Among 12 crystals of space group P-43m, we looked for a minimum direct gap of 1.2 eV, within 0.1 eV. The minimum direct gap was computed with LDA in Quantum ESPRESSO for one candidate at a time.

The table below lists the mean nearest-neighbour distance of each candidate from earlier calculations.

| candidate | mean nearest-neighbour distance (Å) |
|---|---|
| Cd3HgTe4 | 2.7830 |
| In3BP4 | 2.2109 |
| Al4AsP3 | 2.3673 |
| GaAl3N4 | 1.8826 |
| ScAl3N4 | 1.9141 |
| Al3BN4 | 1.7207 |
| Ca4SiIBr3 | 2.9037 |
| Ti3SiC4 | 1.9405 |
| ZnCd3S4 | 2.3806 |
| Ca4GeBr4 | 2.8635 |
| Si7Ge | 2.3422 |
| Al4P3N | 2.1022 |

For crystals of space group P-43m, earlier results show that the minimum direct gap is mostly smaller where the mean nearest-neighbour distance is larger. The search made use of this. The first candidate is ScAl3N4. Its minimum direct gap is 3.7 eV. The result exceeds the target. Ca4GeBr4, with its larger mean nearest-neighbour distance of 2.8635 Å, gives 0.3 eV. To raise the result, we chose Cd3HgTe4, whose mean nearest-neighbour distance is smaller (2.7830 Å). This gives 0.2 eV. For Cd3HgTe4, the value went the wrong way. The mean nearest-neighbour distance alone does not decide the result. To raise the result, we chose ZnCd3S4, whose mean nearest-neighbour distance is smaller (2.3806 Å). This gives 1.1 eV. The result lies within the tolerance. This crystal is the one sought for a target of 1.2 eV, found after four runs.